The target is a band gap of 0.67 eV for InSb (wurtzite), within 0.04 eV, and the variable to adjust is the thickness of a film with (10-10) faces. Each run was a calculation with r2SCAN in VASP. It should be said that runs could only be carried out at 4, 8, 11.9 and 15.9 Å, and no intermediate settings were considered.

The search began with a run at 8 Å, giving 0.95 eV.

As the value is too high and the right direction is not yet known, the next run was at 4 Å. It gives 1.41 eV.

The value moved away from the target, so 15.9 Å, on the opposite side, was tried next and gives 0.65 eV.

This is close enough to 0.67 eV to meet the tolerance, and so the search ended.

The following table brings together all of the runs, listed in the order they were completed.

```
thickness (Å)	band gap (eV)
8	0.95
4	1.41
15.9	0.65
```